## Looking for the shear strain between [110] and [001] that gives InN (zinc blende) the wanted mean nearest-neighbour distance

Goal for InN (zinc blende): find the shear strain between [110] and [001] at which its mean nearest-neighbour distance reaches 2.1798 Å, within 0.0007 Å. We calculate this with MS-PBEl in VASP. The available settings are limited to 0, +2.25, +4.5 and +6.75 %, and the answer must be sought among these.

First run at +4.5 %: 2.1703 Å. Too low so far. To see which direction helps, a second run at +6.75 %: 2.1656 Å. Drawing a straight line through the last two points puts the target near 0.0 %. So next is 0 %: 2.1799 Å. This falls within the tolerance of the target, and the search ends after three runs.